The target is a density of 5.894 g/cm³ ± 0.007 g/cm³ for ZnTe (wurtzite). The biaxial strain in the (10-10) plane is varied, and each setting is evaluated with bond-order in LAMMPS. Of all conceivable settings, runs are possible only at -2.4, -1.6, -0.8 and 0 %.

At 0 %, the first calculation yielded 5.846 g/cm³. It is known that stretching a crystal usually lowers its density. Because the current value is too low, -1.6 % was chosen next, and it yielded 5.939 g/cm³.

A linear estimate from the last two results places the target near -0.83 %. The closest available setting is -0.8 %, which gave 5.893 g/cm³. With this result inside the tolerance, the search was concluded after three runs.